Which of 8 crystals that contain aluminium has a bulk modulus of 85.5 GPa, within 4.0 GPa? We calculate the bulk modulus for one candidate at a time with SevenNet-0 in SevenNet.

For each candidate, the mean nearest-neighbour distance is available from previous calculations and is listed below.

| candidate | mean nearest-neighbour distance (Å) |
|---|---|
| Al6AsP5 (R3) | 2.3889 |
| Al4Cd (R-3m) | 2.8519 |
| AlGa2InS6 (R3) | 2.4171 |
| Al4SbAsP2 (P-42m) | 2.4371 |
| Ti3Al3C5 (P6_3/mmc) | 2.0547 |
| Sc2AlGaO6 (P-6m2) | 1.9541 |
| AlB2AsP2 (I-4m2) | 2.0827 |
| AlIn3C2O2 (P3m1) | 2.1104 |

To choose the next candidate, we rely on a trend seen in earlier results for crystals that contain aluminium: a larger mean nearest-neighbour distance mostly comes with a lower bulk modulus.

Starting with AlIn3C2O2, we get 118.3 GPa. The result is above the target, so we pick a crystal with a larger mean nearest-neighbour distance. Al6AsP5, at 2.3889 Å, gives 85.7 GPa. With this result inside the tolerance, the search has found its crystal after two runs.